This search looks for the biaxial strain in its plane that gives Sn2SeS3 (single layer) a minimum direct gap of 1.213 eV, within 0.007 eV. All runs use PBEsol in FLEUR MaX-R8.1. Runs can only be done at the following settings: 0, +1, +2 and +3 %.

Starting at +3 %, we get 1.254 eV. With the first run at one end of the range and its value too high, the remaining choices all lie on one side. Running +1 % gives 1.166 eV.

A linear estimate from the last two runs gives about +2.1 %. The nearest setting we can use is +2 %, and it gives 1.212 eV. The target of 1.213 eV is met within the tolerance, and the search ends here.